Task: find the strain along [11-20] under uniaxial stress that brings the volume per atom of CsK2ScV2O8 (P-3m1) to 16.270 Å³ (tolerance 0.010 Å³). Method: PBE, program: SIESTA 5.4.2. The set of settings for which results can be obtained is limited to -3, -2, -1 and 0 %.

At 0 %, the first run yields 16.422 Å³.

The current result is too high. It is known that stretching a crystal usually gives it more volume. The search therefore moves to -1 %, which yields 16.343 Å³.

The linear estimate from the last two runs is about -1.9 %. The next run is at the nearest setting, -2 %, and gives 16.266 Å³.

This meets the target 16.270 Å³ within the tolerance. The search ends, having taken three runs.

The following table gives all runs in chronological order.

| strain (%) | volume per atom (Å³) |
|---|---|
| 0 | 16.422 |
| -1 | 16.343 |
| -2 | 16.266 |